The target is a Fermi velocity of 5.1 ×10⁵ m/s, with a tolerance of 0.1 ×10⁵ m/s. We compute candidates from 9 crystals of space group P4/mmm that contain palladium one after the other, using PBE in VASP 6.6.1. The structures come from a prior relaxation with PBEsol.

We start from the mean atomic mass, which is known for all candidates:

| candidate | mean atomic mass (u) |
|---|---|
| TiCu2Pd | 70.34 |
| ZrCu2Pd | 81.18 |
| Mn2FePd | 68.04 |
| PdPt | 150.75 |
| AuPd | 151.69 |
| Fe2CoPd | 69.26 |
| TiZn2Pd | 71.26 |
| ScCu2Pd | 69.62 |
| NiPd | 82.56 |

Earlier results for crystals of space group P4/mmm that contain palladium show that those with a higher mean atomic mass mostly have a higher Fermi velocity. This guides the choice of the next candidate. We start with NiPd. The calculation gives 2.9 ×10⁵ m/s. This is too low, so we take a crystal with a higher mean atomic mass next: AuPd, whose mean atomic mass is 151.69 u. It gives 5.1 ×10⁵ m/s. That is within the tolerance, so the search has found its crystal.